**A target band gap among crystals of four elements**

We look for a band gap of 0.933 eV, within 0.070 eV, among 10 crystals of four elements. One crystal is calculated at a time. The method is PW91, and the program is Quantum ESPRESSO. Before these calculations, all structures had been relaxed with PBEsol.

Each candidate has a known mean atomic mass. These values are listed here.

```
candidate   structure  mean atomic mass (u)
Ge2SnPb4C3       P3m1                112.88
Cs2SI3Br3         R3m                102.03
ScAlInN3         P3m1                 38.13
Al2GaSbAs2      I-4m2                 65.88
BaSrTi2S6       P-6m2                 51.30
Al2InAs2P          Cm                 58.27
K4ScTaCl12       R-3m                 44.87
AlInTl2Se4      I-42m                108.31
MgGeSeS           R3m                 51.99
TiTaWC3          C2/m                 74.78
```

Earlier results for crystals of four elements show a trend. Those with a higher mean atomic mass mostly have a smaller band gap. This trend guides the choice of candidates.

For TiTaWC3, the first candidate, the band gap is 0.000 eV.

The result is below the target. The next candidate should have a lower mean atomic mass. That is ScAlInN3, at 38.13 u, which gives 1.710 eV.

The linear estimate for the mean atomic mass is about 54.78 u. Of the remaining crystals, MgGeSeS is closest, at 51.99 u. The value is 0.899 eV.

This matches the target of 0.933 eV within the tolerance. The search ends with this crystal.